Sought here is the biaxial strain in the (001) plane that gives Al9CuAg2 (P4/mmm) a volume per atom of 16.172 Å³ within 0.020 Å³. The values come from PBEsol in GPAW. Sampling is restricted to 0, +0.8, +1.6 and +2.4 %, with nothing in between.

First run: 0 %, giving 15.912 Å³. The value so far is too low. Since stretching a crystal usually gives it more volume, the next run moves to +0.8 %, which gives 16.055 Å³.

By a linear estimate, the target lies at about +1.45 %. Running at the nearest setting, +1.6 %, yields 16.175 Å³. This falls within the tolerance, so the search for 16.172 Å³ ends with three runs.